Search for a given volume per atom among crystals that contain phosphorus

The question was which of 10 crystals that contain phosphorus had a volume per atom of 31.2 Å³, within 1.0 Å³. The volume per atom was calculated for one candidate at a time with PBE in the unnamed plane-wave code.

For all candidates, the mean atomic mass was known beforehand:

```
candidate         mean atomic mass (u)
In3P2 (R-3m)                        81
SiP5 (P6/mmm)                       30
VBe2P3 (P-3m1)                      27
Ga2P (Pnnm)                         57
BP3 (Cu3Au type)                    26
CsP2 (Pccm)                         65
NbP (NiAs type)                     62
Rb3YP2 (Ibam)                       68
ScB2P3 (P4/mmm)                     27
GeSn3P (P4/mmm)                     92
```

For crystals that contain phosphorus, earlier results indicated that the volume per atom was mostly larger where the mean atomic mass was higher. This rule guided the search.

The search began with Rb3YP2, which gave 37.1 Å³. Too high. The search moved to a lower mean atomic mass and chose NbP, at 62 u, which gave 16.0 Å³. The straight line through the last two points reached the target at a mean atomic mass near 66 u. The next candidate was therefore CsP2, whose mean atomic mass is 65 u. It gave 36.7 Å³. The search stopped at this point. Its guiding rule, applied to the results obtained so far, pointed to a mean atomic mass between 62 u and 65 u. No untried candidate had a mean atomic mass in that interval. The nearest value found was 36.7 Å³, for CsP2.